At what biaxial strain in the (110) plane does the density of MgO (rock salt) reach 3.45 g/cm³ within 0.01 g/cm³? Runs with PBEsol in Quantum ESPRESSO 7.5 settle this. Calculations are available only at 0, +1.2, +2.4 and +3.6 %, so the answer must be chosen from these settings.

The search begins at +1.2 % with a value of 3.52 g/cm³.

The value so far is too high. Since stretching a crystal usually lowers its density, the next run uses +2.4 %, which gives 3.45 g/cm³.

With this result inside the tolerance, the search stops.